# Finding a crystal with a chosen maximum zone-centre phonon frequency without LO shift among crystals of four elements

Among 10 crystals of four elements, one with a maximum zone-centre phonon frequency without LO shift of 845.85 cm⁻¹ is wanted, to within 20.00 cm⁻¹. The maximum zone-centre phonon frequency without LO shift is obtained for each candidate in turn with MACE-MPA-0+D3(BJ), using MACE. Earlier calculations provide the bulk modulus of every candidate, as listed in the following table.

```
candidate   structure  bulk modulus (GPa)
Mo4Te2SeS5         Cm                55.7
Lu2GaInSe6      P-6m2                61.0
ScGaCu2O4       P-3m1               130.8
Sr2HfGeO6       Fm-3m               173.6
ZnCdSeS           R3m                59.6
LaMg2TaO6        C2/m               127.2
AlGaIn3Sb5        R3m                47.8
La2ZnSiO6      P4/mmm               184.7
Ti2Pt2SiGe        R3m               185.3
MgZn3Cd2O6         Cm               115.5
```

Among crystals of four elements, a higher bulk modulus has mostly gone with a higher maximum zone-centre phonon frequency without LO shift in earlier results, and the choice of candidates is guided by this.

First, ZnCdSeS is calculated, giving a maximum zone-centre phonon frequency without LO shift of 293.11 cm⁻¹. Too low, so the search moves to a higher bulk modulus. La2ZnSiO6, at 184.7 GPa, yields 866.08 cm⁻¹. Since the result exceeds the target, Sr2HfGeO6 is chosen next for its lower bulk modulus of 173.6 GPa. Its value is 803.99 cm⁻¹. The search ends here without a result. By the rule applied and the data gathered, the bulk modulus of the wanted crystal ought to lie between 173.6 GPa and 184.7 GPa. No remaining candidate has a value in this window. The closest approach was 866.08 cm⁻¹, for La2ZnSiO6.